**Finding a crystal with a chosen lattice thermal conductivity at 300 K among crystals that contain cadmium**

In this example we had 11 crystals that contain cadmium and wanted to find one with a lattice thermal conductivity at 300 K of 12 W/(m K), within 1 W/(m K). We calculated the lattice thermal conductivity at 300 K with PET-OMat-S+D3(BJ) in UPET 0.3.1, one candidate at a time. The mean atomic mass of each candidate was known beforehand and is listed below.

```
candidate  structure  mean atomic mass (u)
Zn3CdTe4        Pmm2                 102.4
KCdP          P4/nmm                  60.8
CdPbAs2        I-42d                 117.4
Zn3CdO4         Pmm2                  46.6
Cd3TeS2         P3m1                  88.2
Zn3CdS4        P-4m2                  54.6
Mg3CdSe4       P-43m                  62.7
Zn2CdSe3        P3m1                  80.0
Zn2CdO3         P3m1                  48.5
CsCdP         P4/nmm                  92.1
RbCdP         P4/nmm                  76.3
```

We used a trend seen in earlier results for crystals that contain cadmium: those with a higher mean atomic mass mostly had a lower lattice thermal conductivity at 300 K. This guided which candidate we picked. We began with CdPbAs2 and obtained a lattice thermal conductivity at 300 K of 4 W/(m K). Too low. We moved to a crystal with a lower mean atomic mass and chose RbCdP, at 76.3 u. Its result was 3 W/(m K). Against the rule of thumb, RbCdP took us further from the target. This showed that the mean atomic mass alone did not decide the result, and the search went on. We were below the target. Following the rule of thumb, we tried Zn3CdO4, whose mean atomic mass of 46.6 u is lower. The result was 16 W/(m K). Using a linear estimate from the last two results, we expected the target at a mean atomic mass of about 55.7 u. Among the remaining candidates, Zn3CdS4 was nearest, at 54.6 u. It gave 12 W/(m K). Since this matched the target of 12 W/(m K) closely enough, we had found the crystal we wanted.